We ask at which biaxial strain in the (001) plane the in-plane stress of AgAuPd6Sn4 (C2/m) reaches -0.9 GPa, within 0.2 GPa. We answer this with PBEsol calculations in VASP. Calculations are available only at -2, -1, +1 and +2 %.

We begin with +1 %, which gives 1.0 GPa. The result to date is too high. The next step follows from the fact that more stretching needs more tensile stress. Setting -2 % gives -1.7 GPa.

Fitting a straight line to the last two points gives roughly -1.1 %. The nearest setting we can use is -1 %. It returns -1.0 GPa. It matches -0.9 GPa within the tolerance. The search ends after three runs.